Task: find the share of B replaced by Ga at which the transverse speed of sound of BN (zinc blende) reaches 6.1 km/s, within 0.3 km/s. Each run calculates the transverse speed of sound with r2SCAN in VASP 6.6.1. Calculations can be run at 0, 25, 50, 75 and 100 % and at no other settings.

The search starts at 25 % with a result of 7.3 km/s. The result lies above the target, and a single run gives no direction. The run at 50 % gives 5.9 km/s. The target is met at 50 %, with 5.9 km/s. Interpolation between the runs puts an exact 6.1 km/s at about 46.4 %.